Among 11 crystals that contain oxygen, which one has a minimum direct gap close to 5.49 eV? We accept anything within 0.20 eV. Each run is a DSH calculation in VASP 6.6.1. The atoms were not relaxed in these runs. That step had been done before, with HSE06. We do know the mean atomic mass of every candidate. The table lists it:

| candidate | mean atomic mass (u) |
|---|---|
| SnSiO4 (F-43m) | 35.1 |
| ZrO2 (P4_2/nmc) | 41.1 |
| Ba2ZrO4 (I4/mmm) | 61.4 |
| SiGe2SnO8 (Immm) | 35.0 |
| HfSiO4 (F-43m) | 45.1 |
| TiSiO4 (F-43m) | 23.3 |
| SiO2 (P6_3/mmc) | 20.0 |
| ZnSnO3 (R3c) | 46.4 |
| BaSrO2 (P-3m1) | 64.2 |
| Sr2TiO4 (I4/mmm) | 41.0 |
| SrCaO2 (P-3m1) | 39.9 |

Earlier results give us a hint for crystals that contain oxygen. Those with a higher mean atomic mass mostly have a smaller minimum direct gap. We let this guide the choice.

1. The search begins with SiO2. Its minimum direct gap is 10.56 eV.
2. Above target. We go to HfSiO4, with its higher mean atomic mass of 45.1 u, and get 9.41 eV.
3. The result is too high, so the next mean atomic mass should be higher. BaSrO2 has 64.2 u. It gives 5.60 eV.

This is close enough to 5.49 eV. So this crystal is the one we wanted.